The goal is a linear thermal expansion coefficient at 300 K of 12.6 ×10⁻⁶/K, with a tolerance of 0.7 ×10⁻⁶/K, among 15 elemental crystals. We work through them one by one with PET-OMAD-S calculations in UPET. Each candidate's shear modulus is already known from earlier calculations, and the table shows them.

| candidate | shear modulus (GPa) |
|---|---|
| Cr (bcc) | 92.89 |
| Ba (fcc) | 5.06 |
| Si (P6_3/mmc) | 49.81 |
| Te (P3_121) | 27.01 |
| Re (fcc) | 146.69 |
| Rh (fcc) | 177.85 |
| Sb (R-3m) | 25.07 |
| In (Cmce) | 13.36 |
| Nb (Fd-3m) | 25.10 |
| Lu (hcp) | 27.16 |
| Au (fcc) | 17.33 |
| Be (hcp) | 133.69 |
| Y (fcc) | 23.21 |
| Tc (hcp) | 103.48 |
| Pd (R-3m) | 32.07 |

So for elemental crystals, the earlier results suggest a rule: when the shear modulus is higher, the linear thermal expansion coefficient at 300 K is mostly smaller. We use that to pick candidates.

For the first run we take Sb and get 10.8 ×10⁻⁶/K.

Too low. We go to a lower shear modulus and take Ba, whose shear modulus is 5.06 GPa. That gives 21.8 ×10⁻⁶/K.

Using a straight line through the two latest results, we'd want a shear modulus of about 21.80 GPa. Among those left, Y is nearest at 23.21 GPa, and its result is 12.2 ×10⁻⁶/K.

That is within the tolerance, so this crystal is the one we were looking for, found after three runs.